The question is this. At which pressure does the change in volume per atom of TiAl (P4/mmm) reach -3.140 %, within 0.200 %? We answer it with calculations using PBEsol in GPAW. Runs can only be made at 2, 4, 6 and 8 GPa.

A first calculation at 2 GPa gives -1.582 %. The first setting tried was the outermost one available. The value it produced was too high. Only one direction is left open. The next run uses 6 GPa and returns -4.420 %.

Drawing a straight line through the last two results, we expect the target near 4.2 GPa. We run at 4 GPa, the closest setting available, and obtain -3.049 %. We are now within the tolerance, and the search is complete.

The table below lists every run described above, in the order in which it was made.

| pressure (GPa) | change in volume (%) |
|---|---|
| 2 | -1.582 |
| 6 | -4.420 |
| 4 | -3.049 |